ZnTe (zinc blende): adjusting share of Te replaced by S to reach a set maximum zone-centre vibration frequency

At what share of Te replaced by S does ZnTe (zinc blende) have a maximum zone-centre vibration frequency of 475.46 cm⁻¹, within 10.00 cm⁻¹? Stillinger-Weber runs in LAMMPS 22 Jul 2025 are used to find out. Runs are possible only at 0, 25, 50, 75 and 100 %.

At 75 %, the first result is 441.43 cm⁻¹.

Below target. A second run at 25 % is needed to see the direction, and it gives 406.37 cm⁻¹.

The step made things worse. So the next run goes the opposite way, to 100 %, and returns 473.42 cm⁻¹.

Here the search ends, since the result is within the tolerance.

Listed here in chronological order are all the runs just described.

```
share replaced (%)  max. vibration at Γ (cm⁻¹)
75                                      441.43
25                                      406.37
100                                     473.42
```